### Finding the biaxial strain in the (100) plane that sets the volume per atom of ZrTi2Pb3O9 (Pmm2)

The question is at which biaxial strain in the (100) plane the volume per atom of ZrTi2Pb3O9 (Pmm2) reaches 13.305 Å³, within 0.040 Å³. Calculations with PET-OMat-S+D3(BJ) in UPET 0.3.1 answer it. Runs are available only at -1.5, 0, +1.5 and +3 %.

The first run, at 0 %, gives 13.542 Å³.

The last result was too high. The next setting was chosen on the side indicated by a known effect. That effect is that stretching a crystal usually gives it more volume. With -1.5 %, the value is 13.300 Å³.

The target of 13.305 Å³ is reached within the tolerance. The search ends here after two runs.

By interpolation, the setting for exactly 13.305 Å³ is about -1.47 %.